This section finds the strain along [0001] under uniaxial stress at which the mean nearest-neighbour distance of Si5SnC6 (P3m1) comes to 1.9236 Å, within 0.0010 Å, using calculations with MACE-MPA-0+D3(BJ) in MACE 0.3.16. Calculations are available only at 0, +0.8, +1.6 and +2.4 %.

The search begins at +0.8 %, which gives 1.9076 Å.

The value found up to this point is too low. Stretching a crystal usually moves its atoms apart, so the search moves to +1.6 %, where the result is 1.9160 Å.

A linear estimate from the two latest runs gives about +2.32 %. Running at +2.4 %, the closest available setting, yields 1.9230 Å.

Since the value is now within the tolerance, no further runs are needed. The search took three runs in all.

The table below lists all of these runs in the order in which they were made.

```
strain (%)  mean nearest-neighbour distance (Å)
0.8                                      1.9076
1.6                                      1.9160
2.4                                      1.9230
```